Strain along [010] under uniaxial stress and the volume per atom of W4MoN5 (Amm2)

The task is to locate the strain along [010] under uniaxial stress for which the volume per atom of W4MoN5 (Amm2) equals 10.350 Å³, with a tolerance of 0.008 Å³. All runs use PBE in VASP. Because the runs were restricted to -1, 0, +1 and +2 %, intermediate settings are not considered here.

Starting at +1 %, the calculation returns 10.401 Å³. As the result is too high and stretching a crystal usually gives it more volume, the search moves to -1 %. That run gives 10.290 Å³. A straight line through the last two runs reaches the target at about +0.1 %. The nearest available setting is 0 %, which gives 10.345 Å³. That value is acceptable, and the search is complete.